For H17C20N2ClO4 (P1), runs with r2SCAN+D3(BJ) in VASP 6.6.1 were used to locate the pressure that gives a minimum direct gap of 3.194 eV ± 0.010 eV. All calculations start from structures previously relaxed with rVV10. Calculations are available only at the following settings: 0, 1.5, 3 and 4.5 GPa.

A first calculation at 1.5 GPa gives 3.274 eV.

The value is too high, and a single point does not indicate the direction of change. A second run at 0 GPa gives 3.418 eV.

A linear estimate from the last two results places the target near 2.3 GPa. The closest setting, 3 GPa, gives 3.200 eV.

With 3.200 eV at 3 GPa, the target of 3.194 eV is met. In total, three runs were required.

A complete list of the runs described above follows, arranged in the order of execution.

| pressure (GPa) | minimum direct gap (eV) |
|---|---|
| 1.5 | 3.274 |
| 0 | 3.418 |
| 3 | 3.200 |